Which biaxial strain in the (0001) plane brings the minimum direct gap of Cs2ZrZn3F12 (R-3m) to 4.437 eV, give or take 0.004 eV? The answer comes from r2SCAN calculations in GPAW. No values are stored for settings other than 0, +1.2, +2.4 and +3.6 %.

A first calculation at +2.4 % yields 4.466 eV.

One run cannot show the direction, and this one came out too high. The next run, at +3.6 %, gives 4.492 eV.

The last two runs, joined by a straight line, point to about +1.1 %. The nearest setting available is +1.2 %, and it gives 4.438 eV.

Since this lies within the tolerance of the target, no further runs are needed.